### Which strain along [010] under uniaxial stress gives Ca2WMoO8 (C2) the wanted volume per atom

Question: which strain along [010] under uniaxial stress brings the volume per atom of Ca2WMoO8 (C2) to 14.12 Å³, within 0.01 Å³? Method: PBE in VASP. Calculations can be run at -3.6, -2.4, -1.2 and 0 % and at no other settings.

Starting at 0 % gives a value of 14.27 Å³. So far the result is too high. Since stretching a crystal usually gives it more volume, the search moves to -2.4 %. The value there is 14.12 Å³. That is within the allowed distance from 14.12 Å³. The search is complete.